We look for the pressure at which Nb2Se5 (I4/mmm) has a density of 3.717 g/cm³, within 0.070 g/cm³. All runs use PBEsol in VASP. Calculations can be run at 0, 2, 4 and 6 GPa and at no other settings.

The first result, at 0 GPa, is 3.533 g/cm³. It is known that pressure raises the density. With the value too low, the next setting is 4 GPa, and it gives 4.014 g/cm³. A linear estimate from the last two runs puts the target near 1.5 GPa. We run at 2 GPa, the closest available setting, and get 3.707 g/cm³. This is close enough to the target, and the search ends after three runs.